# Films that contain platinum with a chosen surface energy

Which of these 12 films that contain platinum has a surface energy of 0.460 J/m², within 0.060 J/m²? Each candidate is calculated in turn, with PBEsol in the unnamed plane-wave code.

We start from known values. Earlier calculations give the following mean nearest-neighbour distance for the candidates:

| candidate | crystal structure | film | mean nearest-neighbour distance (Å) |
|---|---|---|---|
| Al2Pt(311) | antifluorite | 7.1 Å | 2.4660 |
| YPtSb(110) | half-Heusler | 6.9 Å | 2.7487 |
| NiPt3(001) | C2/c | 6.6 Å | 2.6301 |
| PtSi(100) | Pnma | 8.4 Å | 2.3838 |
| CoNiPtRu(110) | P4mm | 5.6 Å | 2.4906 |
| InPt3(311) | Cu3Au type | 3.6 Å | 2.6380 |
| Ni6Pt(11-20) | R-3m | 5.1 Å | 2.3765 |
| ZrPtGe2(010) | Pmn2_1 | 6.2 Å | 2.5954 |
| CaGaPt(010) | Pnma | 4.4 Å | 2.5713 |
| PdPtTe4(010) | P2_1/c | 10.2 Å | 2.6736 |
| NiPt3Si4(010) | P2_1/m | 7.1 Å | 2.3119 |
| HfPtSi2(010) | Pmn2_1 | 22.8 Å | 2.5365 |

The choice rests on earlier results for films that contain platinum. In these, the surface energy mostly falls as the mean nearest-neighbour distance rises. Start with ZrPtGe2(010). Result: 1.310 J/m². Since the result is too high, the next candidate has a larger mean nearest-neighbour distance. This is PdPtTe4(010), with 2.6736 Å. Its result: 0.433 J/m². That is close enough to 0.460 J/m². This crystal is the answer.